Which of 11 aluminium-doped crystals has a substitution energy of -0.4 eV within 0.1 eV? To answer this, candidates were calculated one after another using PET-OMat-S as implemented in UPET 0.3.1.

The following table lists, for each candidate, the change in volume per atom established in earlier calculations.

```json
[
  {"candidate": "SiGe3", "crystal structure": "P6_3mc", "defect": "Al-doped, −1.6% biaxial strain in the (0001) plane, cell of 32 atoms", "change in volume (%)": 0.28},
  {"candidate": "Mg3ZnO4", "crystal structure": "Pm-3m", "defect": "Al-doped, cell of 64 atoms", "change in volume (%)": -0.07},
  {"candidate": "Si7Ge", "crystal structure": "R3m", "defect": "Al-doped, cell of 32 atoms", "change in volume (%)": 0.67},
  {"candidate": "Pb5Se3S2", "crystal structure": "C2/m", "defect": "Al-doped, cell of 30 atoms", "change in volume (%)": -0.85},
  {"candidate": "Si7Sn", "crystal structure": "P3m1", "defect": "Al-doped, cell of 32 atoms", "change in volume (%)": -1.28},
  {"candidate": "Zn2SeS", "crystal structure": "P6_3mc", "defect": "Al-doped, cell of 32 atoms", "change in volume (%)": 0.23},
  {"candidate": "BeSnAs2", "crystal structure": "I-42d", "defect": "Al-doped, cell of 32 atoms", "change in volume (%)": -1.59},
  {"candidate": "Li2SiO3", "crystal structure": "Cmc2_1", "defect": "Al-doped, cell of 36 atoms", "change in volume (%)": 1.26},
  {"candidate": "Si3Ge4Sn", "crystal structure": "P-43m", "defect": "Al-doped, cell of 32 atoms", "change in volume (%)": -1.25},
  {"candidate": "ZrTi3Si8", "crystal structure": "Amm2", "defect": "Al-doped, cell of 36 atoms", "change in volume (%)": 0.42},
  {"candidate": "MgZn2Hg2Te5", "crystal structure": "I-4m2", "defect": "Al-doped, cell of 50 atoms", "change in volume (%)": -0.24}
]
```

Earlier results for aluminium-doped crystals show that those with a larger change in volume per atom mostly have a higher substitution energy, and this trend was used to guide the choice of candidates. The first candidate is Al-doped Zn2SeS, for which the substitution energy comes out at 0.2 eV. Being above the target, this result points to a smaller change in volume per atom. Al-doped MgZn2Hg2Te5, with -0.24 %, was therefore calculated next and gives 1.0 eV. The result for Al-doped MgZn2Hg2Te5 moved away from the target, contrary to the rule of thumb, so the change in volume per atom is evidently not the only factor. As the result exceeds the target, we turned to Al-doped Si7Sn, whose change in volume per atom is smaller (-1.28 %). The calculated value is -0.2 eV. From the last two results, a linear estimate gives a change in volume per atom of approximately -1.45 %. Among the candidates not yet calculated, Al-doped BeSnAs2 (-1.59 %) is nearest, and its value is -0.4 eV. This is the crystal sought, identified after four runs.